At which strain along [11-20] under uniaxial stress does the volume per atom of ZnTe (wurtzite) come to 27.620 Å³, to within 0.020 Å³? Calculations with PBEsol in GPAW are used to answer this. Calculations are available only at the following settings: -2, -1, 0, +1 and +2 %.

The search begins at 0 %, where the result is 27.741 Å³.

So far the result is too high. It is known that stretching a crystal usually gives it more volume. The search therefore moves to −1 %, which yields 27.616 Å³.

With this result inside the tolerance, the search is complete after two runs.

If the runs are interpolated, a value of precisely 27.620 Å³ corresponds to a setting of approximately −0.97 %.